### Finding the share of Hg replaced by Cd that gives CaHg (CsCl type) a chosen volume per atom

Which share of Hg replaced by Cd gives CaHg (CsCl type) a volume per atom of 25.674 Å³ within 0.050 Å³? Runs with PET-OMAD-S in UPET answer this. The available settings are limited to 0, 33.3, 66.7 and 100 %.

Starting at 100 %, the result is 26.720 Å³.
The first run used the extreme setting, and its value was too high, so only settings on one side remain. Next is 33.3 %, giving 26.004 Å³.
A straight line through the last two runs reaches the target at about 3 %. The nearest available setting, 0 %, gives 25.706 Å³.
That matches 25.674 Å³ within tolerance, and the search stops here, after three runs.